The question here is which strain along [010] under uniaxial stress brings the transverse strain of W4Se5S3 (Cm) to 0.46 %, within 0.05 %. We answer it with PBE+D3(BJ) calculations in GPAW. The possible settings are -3, -1.5, +1.5 and +3 %. Runs at other values are not an option.

A first calculation at +1.5 % yields −0.26 %.

The value so far is too low. Since a crystal that is stretched in one direction usually shrinks across it, the next setting to try is −3 %, which gives 0.48 %.

This meets the target of 0.46 % within the tolerance, so no further runs are needed. In all, the search took two runs.

Between the runs, an interpolation puts the exact value of 0.46 % at about −2.88 %.